Among 8 crystals of space group Pmc2_1, the one with a minimum direct gap of 5.282 eV, within 0.100 eV, was sought. The minimum direct gap was calculated for one candidate at a time with SCAN in VASP. The structures used had been relaxed beforehand with PBE. Each candidate's mean atomic mass, known beforehand, is shown below.

| candidate | mean atomic mass (u) |
|---|---|
| BiSbTe3 | 142.7 |
| ScGaN2 | 35.7 |
| GaInN2 | 53.1 |
| YGaN2 | 46.7 |
| GaAlN2 | 31.2 |
| BiSbS3 | 85.4 |
| ZrSiO4 | 30.6 |
| BiSbSe3 | 113.5 |

In the search, use was made of the tendency, seen in earlier results for crystals of space group Pmc2_1, of a higher mean atomic mass to go mostly with a smaller minimum direct gap.

First, ScGaN2 was calculated, yielding a minimum direct gap of 2.869 eV. A crystal with a lower mean atomic mass was needed after this low value, and ZrSiO4, at 30.6 u, was calculated, giving 5.310 eV. This crystal was therefore identified as the one sought, after two runs.